The question here is at which share of Si replaced by Ti the lattice parameter c of SiO2 (P6_3/mmc) reaches 9.531 Å, within 0.050 Å, and we answer it with rigid-ion Morse calculations in LAMMPS. We're limited here, because the only settings available for a run are 0, 25, 50, 75 and 100 %.

We start at 50 %, which gives 9.037 Å. The value falls short, and with only one point we don't know which way to go. A second run at 75 % gives 9.309 Å. Following a straight line through the last two results lands us near 95 %. Running at the closest setting, 100 %, we get 9.505 Å. That result is within the tolerance, and the search ends.